Search over biaxial strain in the (001) plane for a target density in ZnHgSeS (Pmm2)

For ZnHgSeS (Pmm2), the biaxial strain in the (001) plane was sought at which the density equals 6.14 g/cm³ to within 0.01 g/cm³, using MACE with MACE-MPA-0. Calculations are available only at -3, -1.5, 0, +1.5 and +3 %.

At 0 %, the first calculation yielded 6.21 g/cm³.

It is known that stretching a crystal usually lowers its density. Because the current value is too high, +1.5 % was chosen next, and it yielded 6.14 g/cm³.

The required value of 6.14 g/cm³ is reproduced within the tolerance. No further settings were tried.